This page records a search for the pressure that brings the minimum direct gap of ZnS (zinc blende) to 2.24 eV (tolerance 0.02 eV), using PBE as implemented in Quantum ESPRESSO 7.5. Calculations are available only at 0, 2, 4 and 6 GPa.

At 0 GPa, the initial calculation yields 2.03 eV. With the first run at the outermost setting and its value too low, only settings on the opposite side are left to consider. The next run, at 2 GPa, gives 2.14 eV. Fitting a straight line to the two most recent points suggests about 3.8 GPa. The closest setting that can be used is 4 GPa, where the result is 2.25 eV. This value meets the target within the tolerance, and the search is therefore complete.